We look for the biaxial strain in the (001) plane that brings the density of SiC (zinc blende) to 3.223 g/cm³. A deviation of 0.005 g/cm³ is allowed. The method is MACE-MPA-0+D3(BJ), in MACE. Runs are possible only at -3, -2, -1 and 0 %.

The first run is at -2 %. It gives 3.294 g/cm³.
The value so far is too high. We know that stretching a crystal usually lowers its density. So the next setting is -1 %. It gives 3.257 g/cm³.
A linear estimate from the last two runs gives about -0.1 %. The closest setting we can use is 0 %. The result is 3.222 g/cm³.
This is within the tolerance. The search ends.